### Target volume per atom for AlBSb2 (R3m): search over biaxial strain in the (0001) plane

The biaxial strain in the (0001) plane is sought at which AlBSb2 (R3m) has a volume per atom of 24.43 Å³, to within 0.04 Å³. The volume per atom is calculated with r2SCAN using VASP. Runs can be performed at 0, +0.75, +1.5 and +2.25 %, and at no other setting.

The search starts at 0 %, with a result of 23.82 Å³.

It is known that stretching a crystal usually gives it more volume. As the value was too low, the search moved to +0.75 %, and the result was 24.13 Å³.

The linear estimate from the last two runs is about +1.48 %. The run is made at +1.5 %, the nearest available setting, and gives 24.42 Å³.

This meets the target within the tolerance. In total, three runs were needed.